Screening crystals that contain cadmium by bulk modulus

We look for a crystal among 9 crystals that contain cadmium whose bulk modulus is 60.8 GPa, within 3.0 GPa. The bulk modulus is calculated with MACE-MPA-0, using MACE 0.3.16, for one candidate after the other.

The table below collects the formation energy of the candidates, taken from earlier calculations.

| candidate | formation energy (eV/atom) |
|---|---|
| Zn2CdHgS4 (P3m1) | -0.569 |
| CdBiS2I (C2/m) | -0.515 |
| Mn3CdSe4 (P3m1) | -0.471 |
| CdCoAs (P4/nmm) | -0.083 |
| Mg2Zn3CdS6 (P31m) | -0.973 |
| Zn2CdCuO4 (Pm) | -1.163 |
| Mg4CdHgAs4 (Pm) | -0.367 |
| ZnCdO2 (P-6m2) | -1.213 |
| Mg2ZnCdO4 (Pm) | -2.042 |

Among crystals that contain cadmium, earlier results suggest that the bulk modulus is mostly lower when the formation energy is higher. The search makes use of this trend.

1. First, we calculate Zn2CdCuO4. The result is 111.7 GPa.
2. The value lies above the target. We therefore choose a crystal with a higher formation energy, namely Mg4CdHgAs4 (-0.367 eV/atom), which gives 48.9 GPa.
3. From a linear estimate, a formation energy of about -0.518 eV/atom should hit the target. Of the remaining crystals, CdBiS2I is closest at -0.515 eV/atom, and its result is 26.2 GPa.
4. The result for CdBiS2I went the wrong way, despite the rule of thumb. The formation energy alone does not settle the question, so we keep searching. Since the result is below the target, we look for a lower formation energy. Mg2Zn3CdS6, at -0.973 eV/atom, gives 61.1 GPa.

With a result this close to 60.8 GPa, this crystal is the answer, found after four runs.